The strain along [0001] under uniaxial stress at which BN (wurtzite) attains a prescribed uniaxial stress

We search for the strain along [0001] under uniaxial stress that gives BN (wurtzite) a uniaxial stress of 22.326 GPa within 3.000 GPa. The uniaxial stress is calculated with r2SCAN in the unnamed code. Only the settings -3, -1.5, +1.5 and +3 % are available for calculation.

At −1.5 %, the first run yields −16.733 GPa.

The last result was too low. The relevant physical fact is that more stretching needs more tensile stress. Accordingly, +3 % was chosen next. This run gave 28.029 GPa.

Between −1.5 % and +3 % the value crosses the target. At +1.5 %, within that range, the result is 14.962 GPa.

The search ends without a setting that meets the tolerance. The two neighbouring settings +1.5 % and +3 % bracket the target of 22.326 GPa. Their results both lie outside the tolerance. The closest result is 28.029 GPa, obtained with +3 %. Interpolating linearly between them gives about +2.3 %.